Task: find which of 12 crystals of three elements had a minimum direct gap of 2.878 eV, within 0.200 eV. The minimum direct gap was calculated with HSEsol in VASP, one candidate at a time. Structures used here came from an earlier relaxation with PBEsol.

Before the runs, the mean atomic mass of all candidates was available, as follows.

```
candidate  structure  mean atomic mass (u)
GaIn3Sb4       P-43m                112.65
LiTaO3          Cmcm                 47.18
GaAlSb2         P3m1                 85.06
CdHg2Te3        P3m1                149.40
LaYN2         P4/mmm                 63.96
Tl2IBr        P4/mmm                153.89
Ga2AsP        Pmn2_1                 61.34
LaYO3          P-3m1                 55.16
Pb2TeS            Pm                143.51
CuInS2          P3m1                 60.62
Al3As2P         P3m1                 43.63
SrMg2As2       P-3m1                 57.21
```

Guide for the choice: in earlier results for crystals of three elements, those with a higher mean atomic mass mostly had a smaller minimum direct gap.

Run 1 was on Pb2TeS. The minimum direct gap came to 0.779 eV. Since the value was too low, the next candidate needed a lower mean atomic mass. GaAlSb2, at 85.06 u, was run and gave 1.146 eV. To bring the value up toward the target, a lower mean atomic mass was tried: Al3As2P, at 43.63 u, which gave 2.943 eV. That matched the target of 2.878 eV within the tolerance, and the search among crystals stopped here.